## Finding the right maximum zone-centre phonon frequency without LO shift among crystals that contain tin

We search 16 crystals that contain tin for a maximum zone-centre phonon frequency without LO shift of 148 cm⁻¹, within 20 cm⁻¹, calculating one candidate after another with CHGNet 0.3.0 as implemented in the chgnet package. Earlier calculations give the mean nearest-neighbour distance of each candidate, as listed below.

| candidate | mean nearest-neighbour distance (Å) |
|---|---|
| MnNi2Sn (Heusler) | 2.6138 |
| SnPbO3 (cubic perovskite) | 2.2342 |
| MgSnO3 (cubic perovskite) | 2.1813 |
| K2La2Sn3O10 (I4/mmm) | 2.1696 |
| Si3Sn (P2_1/m) | 2.4384 |
| Ti2MnSnO6 (R3) | 1.9843 |
| Si3Sn (R3m) | 2.4366 |
| SnO2 (P4_2/mnm) | 2.0901 |
| SnO2 (rutile) | 2.0901 |
| W2SnO8 (Cmmm) | 1.9740 |
| Sn4Se3S (Pm-3m) | 3.0054 |
| NiSnPF (P4/mmm) | 2.2306 |
| GeSn (zinc blende) | 2.7038 |
| Si7Sn (Amm2) | 2.4003 |
| AgSn2SbO6 (R3) | 2.0749 |
| SrCaSn2O6 (P4/mmm) | 2.2139 |

Earlier results for crystals that contain tin show that those with a larger mean nearest-neighbour distance mostly have a lower maximum zone-centre phonon frequency without LO shift, which helps guide the choice here.

Our first calculation, for SnPbO3, yields 544 cm⁻¹. Since the result is above the target, the next candidate should have a larger mean nearest-neighbour distance. We pick GeSn (2.7038 Å), which gives 143 cm⁻¹. That meets the target: GeSn gives 143 cm⁻¹, after two runs in total.